Search over biaxial strain in the (010) plane for the density of Pt4SiGe3 (Pm)

Target: a density of 13.37 g/cm³ for Pt4SiGe3 (Pm), within 0.01 g/cm³. Setting varied: biaxial strain in the (010) plane. Method: PBEsol in VASP 6.6.1. The data set covers -1, -0.5, 0, +0.5 and +1 % and no other settings.

The first run, at 0 %, gives 13.43 g/cm³. Because stretching a crystal usually lowers its density, a value that is too high calls for a move to +0.5 %. The run with +0.5 % gives 13.38 g/cm³. This is close enough to 13.37 g/cm³. The search is complete.